We look for the pressure that brings the mean nearest-neighbour distance of LiCoO2 (R-3m) to 1.942 Å (tolerance 0.001 Å), calculating with PBEsol in Quantum ESPRESSO. Only a fixed set of settings can be run here: 0, 1.5, 3 and 6 GPa.

A first run at 0 GPa comes out at 1.952 Å. We are too high at the moment. Since pressure usually brings the atoms closer together, 3 GPa is the sensible next step. It comes out at 1.943 Å. Good enough. The search is finished.